The question is which of 10 tellurium-doped crystals has a substitution energy of 0.538 eV, to within 0.060 eV. The substitution energy is calculated for one candidate at a time with PET-OMAD-S in UPET.

The distance to the site's neighbours of each candidate is known from earlier calculations:

| candidate | crystal structure | defect | mean distance to neighbours (Å) |
|---|---|---|---|
| AlGa2As2N | Imm2 | Te-doped, cell of 30 atoms | 2.608 |
| Zn2SeS | P-4m2 | Te-doped, cell of 32 atoms | 2.580 |
| InSb | wurtzite | Te-doped, cell of 36 atoms | 2.929 |
| InAgSe2 | R-3m | Te-doped, cell of 52 atoms | 2.901 |
| AlGa3Sb2P2 | Cm | Te-doped, cell of 32 atoms | 2.693 |
| Al4Sb3As | P-43m | Te-doped, cell of 32 atoms | 2.731 |
| AlGa2Sb2As | P3m1 | Te-doped, cell of 24 atoms | 2.717 |
| Cd6Se5S | Cm | Te-doped, cell of 36 atoms | 2.774 |
| Ge3N4 | P6_3/m | Te-doped, cell of 28 atoms | 2.121 |
| Cu3AsS4 | Pmn2_1 | Te-doped, cell of 32 atoms | 2.537 |

Earlier results for tellurium-doped crystals show that those with a larger distance to the site's neighbours mostly have a lower substitution energy, which guides the choice here.

We begin with Te-doped Ge3N4. Its substitution energy is calculated as 4.887 eV.

Above target, hence a candidate with a larger distance to the site's neighbours: Te-doped Al4Sb3As, with 2.731 Å, giving -0.408 eV.

Linear estimate from the last two results: a distance to the site's neighbours of about 2.622 Å. The closest remaining candidate is Te-doped AlGa2As2N, at 2.608 Å, which gives 0.519 eV.

This is the crystal we were looking for, so the search stops here.